Which of 11 crystals of three elements has a minimum direct gap of 0.7 eV, within 0.1 eV? The minimum direct gap is determined for one candidate at a time with VASP using TPSS. The geometries entering these calculations stem from an earlier relaxation with r2SCAN. The mean atomic mass of every candidate is already known and is listed in the following table.

| candidate | mean atomic mass (u) |
|---|---|
| SnSeS (C2) | 76.58 |
| GaCuS2 (I-42d) | 49.35 |
| AlGa4Sb5 (R3m) | 91.47 |
| Li5AlO4 (Pmmn) | 12.57 |
| BaPdS2 (Imma) | 76.97 |
| Si7GeC8 (Cm) | 22.83 |
| BiFeO3 (R3c) | 62.56 |
| HfSnO4 (P2_1/m) | 60.20 |
| LiTaN2 (R-3m) | 53.98 |
| MgZnO2 (P3m1) | 30.42 |
| ScAlO3 (C2/c) | 23.99 |

Among crystals of three elements, earlier results indicate that a higher mean atomic mass mostly goes together with a smaller minimum direct gap, which served as a guide in selecting the next candidate.

Beginning with HfSnO4, one obtains a minimum direct gap of 3.1 eV.

Too high a result leads next to BaPdS2, whose mean atomic mass of 76.97 u is higher, and the calculation gives 0.7 eV.

This crystal is therefore the one that was sought, and the search ended there.